Which of 10 crystals that contain hafnium has a band gap of 3.85 eV, within 0.10 eV? To find out, we calculate the band gap with PBE in SIESTA, one candidate at a time.

We can start from earlier results, which give the following values of formation energy for the candidates.

```
candidate	formation energy (eV/atom)
Hf3Si2 (P4/mbm)	-0.809
K2La2Hf3O10 (I4/mmm)	-3.234
NaLiHfWO6 (R3)	-2.597
HfSiC2 (R3m)	-0.056
Hf2SiSnO8 (Cmm2)	-2.674
NaLaHf2O6 (I-42m)	-3.295
ZrHfSi2 (Pmmn)	-0.525
HfSi2SnSe8 (Pmmm)	-0.351
HfTiVN3 (P3m1)	-1.654
ScHf3N (Cmcm)	-0.772
```

The choice is guided by a pattern seen earlier in crystals that contain hafnium. Those whose formation energy is higher mostly have a smaller band gap.

ZrHfSi2 goes first, and its band gap comes out at 0.00 eV.

The value lies below the target. A crystal with a lower formation energy should help, so NaLaHf2O6 (-3.295 eV/atom) is next, giving 3.87 eV.

This is the crystal we were looking for.